Which of these 9 crystals that contain palladium has a formation energy of -0.1032 eV/atom, to within 0.0200 eV/atom? We work through them one at a time with PET-OMat-S in UPET.

For each candidate, the volume per atom is known from earlier calculations and is given in the following table.

\begin{tabular}{lrr}
\hline
candidate & structure & volume per atom (Å³) \\
\hline
Fe2PdPt & P3m1 & 14.0 \\
Fe2CuPd & P3m1 & 12.9 \\
MnFe2Pd3 & P2/m & 14.2 \\
LaPd2As2 & P4/mmm & 20.0 \\
PdRuSi & P-62m & 14.2 \\
NiPd2PtGe4 & Pm & 16.0 \\
Pd3PtSi3Ge & Pm & 15.6 \\
FeNi3Pd3Pt & P-4m2 & 13.3 \\
Fe2Co3Ni2Pd & Pmm2 & 11.7 \\
\hline
\end{tabular}

Earlier results for crystals that contain palladium show that those with a larger volume per atom mostly have a lower formation energy. We use this to guide the choice among the candidates. First up is NiPd2PtGe4, with a result of -0.4014 eV/atom. That is too low, so next we take a crystal with a smaller volume per atom: Fe2PdPt, whose volume per atom is 14.0 Å³. It gives -0.0296 eV/atom. Too high. The next candidate is MnFe2Pd3, with a larger volume per atom of 14.2 Å³, and it gives -0.1009 eV/atom. This is close enough to the target of -0.1032 eV/atom, and the search ends with this crystal after three runs.